We want to find, among 13 crystals of space group I4/mmm, one whose mean nearest-neighbour distance is 2.2031 Å to within 0.0300 Å. Each candidate is calculated in turn with PBE in GPAW. For guidance, the table below gives the known mean atomic mass of each candidate.

| candidate | mean atomic mass (u) |
|---|---|
| TaNi2 | 99.4 |
| Ag4AsI | 105.6 |
| Cr2Tl | 102.8 |
| CsV2P2 | 59.3 |
| AlNi2Se2 | 60.5 |
| SiGe2SnPb8 | 162.5 |
| LaCo2P2 | 63.7 |
| CsZr2P2 | 75.5 |
| TiW2 | 138.5 |
| LaRu2Si2 | 79.4 |
| CeAl2Ga2 | 66.7 |
| Ba2GeO4 | 58.8 |
| BaC2 | 53.8 |

Earlier results for crystals of space group I4/mmm show that those with a higher mean atomic mass mostly have a larger mean nearest-neighbour distance, and this guides which candidate to try next.

The first candidate is LaCo2P2, and its mean nearest-neighbour distance comes out as 2.4064 Å.

Because the result is too high, we choose BaC2 next, whose mean atomic mass of 53.8 u is lower. Its value is 1.8406 Å.

Fitting a straight line through the two most recent results gives a mean atomic mass of about 60.1 u, and the nearest remaining candidate, AlNi2Se2 at 60.5 u, yields 2.5332 Å.

From a straight line through the previous two points, the target should correspond to a mean atomic mass near 57.3 u. Ba2GeO4, with 58.8 u, is the closest candidate left and comes out at 2.1826 Å.

That matches the target of 2.2031 Å closely enough, and this crystal is the one the search was after.